### A target effective electron mass among crystals of space group Amm2

We seek a crystal with an effective electron mass of 1.0 mₑ, within 0.1 mₑ, among 13 crystals of space group Amm2. Each candidate is calculated in turn with PBEsol, using GPAW 26.7.0. For each candidate, earlier calculations provide the band gap. They are summarised below.

```
candidate,band gap (eV)
KTi2AlO6,3.058
NaNbO3,2.152
KLaZr2O6,3.185
ZnCdGe4O10,0.937
Li6SbAs,0.466
BaTiO3,2.074
SrCdS2O8,2.990
Li2Ga4CuAgS8,1.161
HfTiPb2S6,0.480
TiSnO3,1.158
KScHf2O6,3.463
RbK2Ta3B2O12,2.655
BaPb3HF7,3.356
```

Earlier work on crystals of space group Amm2 links the band gap to the effective electron mass. Where the band gap is larger, the effective electron mass is mostly larger as well. This guides the selection. First, Li6SbAs is examined. Its effective electron mass is 0.3 mₑ. Since the result is too low, a candidate with a larger band gap is chosen. BaTiO3 has a band gap of 2.074 eV and gives 0.7 mₑ. Fitting a straight line through the last two results points to a band gap of about 3.280 eV. BaPb3HF7 is the closest candidate left, at 3.356 eV, and gives 0.9 mₑ. This crystal meets the target of 1.0 mₑ within the tolerance. Three runs were needed in total.